We look for a band gap of 1.152 eV, within 0.060 eV, among 15 crystals that contain phosphorus. Each candidate is calculated in turn with PBE in Quantum ESPRESSO 7.5. The crystal structures were relaxed beforehand with PBEsol, a different method from the one used for these values. The mean atomic mass of each candidate is already known and is listed below.

```
candidate,mean atomic mass (u)
Al3Ga4InP8 (Pm),45.15
Al2Ga2AsP3 (Pm),45.16
TaNbMoP3 (P3m1),77.12
GaAlP2 (R3m),39.66
TaNbAsP (Pmm2),94.94
Al5AsP4 (I-4),33.37
GaAlP2 (P-4m2),39.66
La4P2O3 (P-6m2),73.95
InBP2 (R3m),46.89
Al3SbAsP (P3m1),51.43
Y4P2O3 (P-6m2),51.73
AlSbPN (R3m),48.43
AuAsP2Se7 (C2),80.60
YScP2O8 (I-4m2),26.98
Na3PSe2S2 (Fmm2),40.25
```

In previous results for crystals that contain phosphorus, the band gap is mostly smaller when the mean atomic mass is higher. That trend guides which candidate to try. Candidate 1 is TaNbAsP. The calculation gives 0.000 eV. That is below the target, so the next candidate has a lower mean atomic mass: TaNbMoP3, at 77.12 u. It gives 0.000 eV. Below the target. Next is Y4P2O3, with a mean atomic mass of 51.73 u, which is lower. The calculation gives 0.000 eV. The result is too low. We move to a crystal with a lower mean atomic mass, YScP2O8 (26.98 u), which gives 4.366 eV. A straight line through the last two results puts the target at a mean atomic mass of about 45.20 u. Of the crystals left, Al2Ga2AsP3 comes nearest, at 45.16 u, and gives 1.286 eV. That is above the target, so the next candidate has a higher mean atomic mass: InBP2, at 46.89 u. It gives 0.000 eV. After six runs, the search ends without a match. The results so far, together with the rule that guided the search, place the wanted mean atomic mass between 45.16 u and 46.89 u, but none of the untried candidates falls in that range. The closest result was that of Al2Ga2AsP3, at 1.286 eV.